I want to find which of the 12 crystals of space group P3m1 that contain nitrogen reaches a formation energy of -0.5068 eV/atom, within 0.0600 eV/atom. To answer this I calculate one candidate at a time with PBEsol in VASP. The candidates and their volumes per atom, taken from earlier calculations, are listed below.

| candidate | volume per atom (Å³) |
|---|---|
| YGa3N4 | 12.857 |
| Co2NCl | 12.268 |
| GaIn5N6 | 14.815 |
| ScAl3N4 | 11.357 |
| VCr2WN4 | 8.622 |
| Ga4In2Sb5N | 27.589 |
| HfNb5CN5 | 10.732 |
| GaAs2N3 | 15.648 |
| ZrTaNb4N6 | 10.694 |
| Al4GaIn7N12 | 13.390 |
| RbAu3IN | 28.330 |
| In2AsN | 21.263 |

For crystals of space group P3m1 that contain nitrogen, earlier results link a larger volume per atom to a higher formation energy in most cases. That guided which candidate I took.

The first candidate is GaIn5N6, with a formation energy of -0.0887 eV/atom.

That is too high, so the next candidate should have a smaller volume per atom. I chose ZrTaNb4N6, whose volume per atom is 10.694 Å³. It gives -1.3211 eV/atom.

From the last two runs, a straight line reaches the target at a volume per atom of about 13.417 Å³. I took Al4GaIn7N12 (13.390 Å³), the nearest one left, and got -0.4715 eV/atom.

Al4GaIn7N12 reaches -0.4715 eV/atom, close enough to -0.5068 eV/atom, and ends the search.